Finding the biaxial strain in the (001) plane that gives RuO2 (rutile) a chosen product of resistivity and mean free path

For RuO2 (rutile), we need the biaxial strain in the (001) plane at which its product of resistivity and mean free path comes to 10.71 ×10⁻¹⁶ Ω m² within 0.05 ×10⁻¹⁶ Ω m². We find it with PBEsol runs in VASP. Runs can only be done at 0, +1, +2 and +3 %.

A first run at 0 % returns 11.63 ×10⁻¹⁶ Ω m². Since the opening run used a limiting setting and its value was too high, only one side is left to try. Running +2 % next gives 11.33 ×10⁻¹⁶ Ω m². That moved toward the target without reaching it. Further on, +3 % gives 10.68 ×10⁻¹⁶ Ω m². That is close enough to the target of 10.71 ×10⁻¹⁶ Ω m², and the search stops here.